Target formation energy in crystals of space group C2

The question is which of 12 crystals of space group C2 has a formation energy of −0.222 eV/atom, within 0.050 eV/atom. The formation energy is calculated with PBE in VASP, one candidate after the other. The following table gives the known volume per atom of the candidates. All values are from earlier calculations.

| candidate | volume per atom (Å³) |
|---|---|
| ZnHg2Se3 | 27.3 |
| YScAl2In2N6 | 11.7 |
| Zn2CdO3 | 13.8 |
| Ba2AlCo2 | 25.4 |
| AlIn3Ag4Te8 | 34.1 |
| CdSi2SnO7 | 12.4 |
| CoCu2SnSe4 | 23.2 |
| Cs2BiSbO4 | 25.8 |
| Si2Se3S | 26.4 |
| LiScBi2O7 | 14.0 |
| CoCu2SnS4 | 19.7 |
| Ta3WSi2 | 15.9 |

Earlier results for crystals of space group C2 show that those with a larger volume per atom mostly have a higher formation energy. This guides the choice.

The first candidate is CoCu2SnS4. Its formation energy comes out as −0.323 eV/atom. Below the target, so we move to a larger volume per atom. CoCu2SnSe4 has 23.2 Å³ and gives −0.242 eV/atom. This crystal meets the target of −0.222 eV/atom. The search ends here.